At which biaxial strain in the (001) plane does the density of Al2GaInSb2As2 (Pm) come to 4.872 g/cm³, within 0.020 g/cm³? This is answered by r2SCAN calculations carried out in VASP. Only -2.4, -1.2, 0, +1.2 and +2.4 % are supported as settings for new runs.

A first run is made at 0 %, giving 4.777 g/cm³.
It is known that stretching a crystal usually lowers its density. With the current value too low, -2.4 % was therefore chosen next, and 4.952 g/cm³ was obtained.
A linear estimate from the last two runs puts the target near -1.3 %. At -1.2 %, the closest setting available, 4.863 g/cm³ is obtained.
With this, 4.872 g/cm³ is matched within the tolerance after three runs, and the search is closed.